The strain along [0001] under uniaxial stress at which Al2Cu4Pt (R3m) reaches a chosen transverse strain

We look for the strain along [0001] under uniaxial stress that brings the transverse strain of Al2Cu4Pt (R3m) to 0.472 %, allowing a deviation of 0.050 %. Each run uses PBE in SIESTA 5.4.2. Runs are possible at -1.6, -0.8, +0.8 and +1.6 % and at no other setting.

We start at -0.8 %. The result is 0.251 %.

It is known that a crystal that is stretched in one direction usually shrinks across it. Since the value so far is too low, this points the search toward -1.6 %, and that setting gives 0.471 %.

No more runs are needed, since this result is within the tolerance of the target.